Dependence of the minimum direct gap of Bi2Se3 (single layer) on biaxial strain in its plane

A search was made for the biaxial strain in its plane that brought the minimum direct gap of Bi2Se3 (single layer) to 1.14 eV, within 0.01 eV, using calculations with PBE in GPAW. Only the settings 0, +1, +2 and +3 % were accessible to the calculations.

A first calculation was carried out at 0 % and gave 1.25 eV. Because the opening run sat at an extreme of the range and its result exceeded the target, the search continued from the one side left open. Setting +2 % was tried next and yielded 1.14 eV. This value satisfied the tolerance set for the target, and the search finished after two runs in total.